## Search for a target formation energy among crystals that contain barium

For 12 crystals that contain barium, the question is which one reaches a formation energy of -0.99 eV/atom within 0.10 eV/atom. One candidate after another is calculated with HSE06, using VASP.

The following table lists the volume per atom of each candidate, known from earlier calculations.

| candidate | structure | volume per atom (Å³) |
|---|---|---|
| BaCaSnO4 | Cmc2_1 | 15.08 |
| Ba2ZrTiO6 | Fm-3m | 13.59 |
| BaSrPb4 | P2_1/m | 36.47 |
| Ba2HfTiO6 | Fm-3m | 13.42 |
| Ba3SnO4 | Amm2 | 20.15 |
| Ba3Se2S | Immm | 35.22 |
| BaSrScNbO6 | R3 | 13.51 |
| BaSrPb4 | P2/m | 36.49 |
| Ba2ScRuO6 | Fm-3m | 13.37 |
| BaSnF6 | R-3m | 15.44 |
| Ba2AuAs | Heusler | 31.88 |
| BaNaVF6 | P312 | 16.57 |

Earlier results for crystals that contain barium show that those with a larger volume per atom mostly have a higher formation energy, and this guides the choice. The first candidate is BaCaSnO4, with a calculated formation energy of -2.42 eV/atom. Because the last result is too low, Ba2AuAs is chosen next for its larger volume per atom, 31.88 Å³. It yields -1.05 eV/atom. This crystal is therefore the one sought, and the search ends.